The question is at which thickness of a film with (10-10) faces the mean nearest-neighbour distance of HfN (NiAs type) comes to 2.189 Å to within 0.002 Å. It is answered by calculations with PET-OMat-S in UPET. No setting other than 5.5, 8.2, 10.9 and 13.6 Å can be used in the runs.

Starting at 8.2 Å, the calculation yields 2.217 Å.
The result lies above the target. A single run cannot indicate the direction of change, so a second is made at 5.5 Å, returning 2.190 Å.
The result agrees with the target of 2.189 Å to within the tolerance, so the search is complete after two runs.